A minimum direct gap of 4.95 eV, within 0.20 eV, is looked for among 16 crystals of four elements. Candidates are calculated singly with r2SCAN in GPAW.

Values of formation energy, known for each candidate from previous calculations, are summarised in the following table.

| candidate | structure | formation energy (eV/atom) |
|---|---|---|
| HfSn2Pb3O9 | Cmmm | -1.949 |
| La2TaNbO8 | P2 | -3.475 |
| Hf2TiSiO8 | Pm | -3.293 |
| Zr3TiTe2O6 | Pm | -2.769 |
| SnPbI2F2 | P4mm | -1.615 |
| Al2InAsP2 | Imm2 | -0.598 |
| Cs2LiBiCl6 | Fm-3m | -1.864 |
| CsNa2ScF6 | I4/m | -3.322 |
| ZnCd2HgTe4 | Pm | -0.463 |
| BaMgAsF | P4/nmm | -2.306 |
| SiGeSnO6 | P2 | -1.983 |
| Al3In2SbAs4 | Cm | -0.461 |
| NaLaSi2O6 | P4/mmm | -2.879 |
| SrCaZr2O6 | Imm2 | -3.583 |
| HfTiPt2S8 | C2/m | -0.983 |
| ZrTiSn2O6 | P4/mmm | -2.394 |

Previous calculations on crystals of four elements mostly show a smaller minimum direct gap for those with a higher formation energy. The search was guided accordingly.

A first calculation for SiGeSnO6 yields 3.64 eV. Since the value is too low, a lower formation energy is looked for. NaLaSi2O6 (-2.879 eV/atom) is chosen and gives 4.90 eV. This crystal matches the target of 4.95 eV within the tolerance and is taken as the result of the search.